## Tuning the lattice parameter c of Si5Ge3 (Amm2) by share of Ge replaced by Sn

At which share of Ge replaced by Sn does the lattice parameter c of Si5Ge3 (Amm2) reach 11.3575 Å, within 0.0400 Å? Calculations with PET-OMat-S in UPET answer this. The runs are limited to 0, 33.3, 66.7 and 100 %.

The search begins with a run at 66.7 %, which gives 11.5704 Å. The value is too high. With one point the direction is unclear. At 33.3 %, the second run gives 11.3525 Å. This is within the tolerance of the target, 11.3575 Å. The search ends here, after two runs.